**Selection by effective hole mass within crystals that contain lead**

The aim of this search is to find which of 8 crystals that contain lead has an effective hole mass of 0.45 mₑ, within 0.01 mₑ. The effective hole mass is calculated for one candidate at a time with PBEsol in VASP 6.6.1.

Earlier calculations give the following values of the band gap for the candidates.

```
candidate,structure,band gap (eV)
CdPb3Te2Se2,R3m,0.48
BaTi2PbO6,I4mm,1.91
NbRhPb,half-Heusler,0.81
PbSb2O6,P-31m,1.90
PbTiO3,cubic perovskite,1.56
Ti2GePbO6,P4/mmm,1.77
Zn4PbSeS4,R3m,0.44
VGaPb2O6,Pmm2,0.94
```

The choice among the candidates draws on earlier results for crystals that contain lead, in which those with a larger band gap mostly also have a larger effective hole mass.

The first candidate is PbSb2O6, whose effective hole mass comes out as 0.67 mₑ.

Since the value exceeds the target, the next candidate was chosen with a smaller band gap. This is VGaPb2O6, at 0.94 eV, and the result was 0.56 mₑ.

As the value is too high, the search moved to a smaller band gap, taking Zn4PbSeS4 (0.44 eV). The outcome was 0.45 mₑ.

This crystal meets the requirement, and the search is accordingly closed.